**Which of the crystals of three elements meets a mean nearest-neighbour distance target**

Of 13 crystals of three elements, which reaches a mean nearest-neighbour distance of 2.6612 Å (tolerance 0.0400 Å)? Each candidate is calculated in turn with PBE in VASP 6.6.1. Listed below, the mean atomic mass of every candidate, known beforehand.

| candidate | structure | mean atomic mass (u) |
|---|---|---|
| ZrV3Si4 | Pmm2 | 44.55 |
| NaCrF3 | Cmcm | 26.40 |
| Sc2AlAg | F-43m | 56.19 |
| MnMoO4 | Cmmm | 35.81 |
| AlWN2 | P6_3/mmc | 59.71 |
| TaWSi4 | Cmmm | 79.52 |
| AgRh2Ru | P3m1 | 103.69 |
| Mn3Au3Sn2 | Amm2 | 124.14 |
| LiMgBi | half-Heusler | 80.08 |
| Mg2B2O5 | P-1 | 16.69 |
| NbMoN2 | P-3m1 | 54.22 |
| GdB5C | P4mm | 31.90 |
| MnCd3S4 | Amm2 | 65.05 |

The choice of candidate relies on earlier results for crystals of three elements, in which a higher mean atomic mass mostly came with a larger mean nearest-neighbour distance. Run 1: LiMgBi. Result 2.8394 Å. Since the value is above the target, MnCd3S4 follows, with its lower mean atomic mass of 65.05 u. It gives 2.4916 Å. Straight-line estimate: mean atomic mass 72.38 u. Next: TaWSi4, at 79.52 u. Result 2.6606 Å. The target was 2.6612 Å, and this crystal meets it. Search stopped after three runs.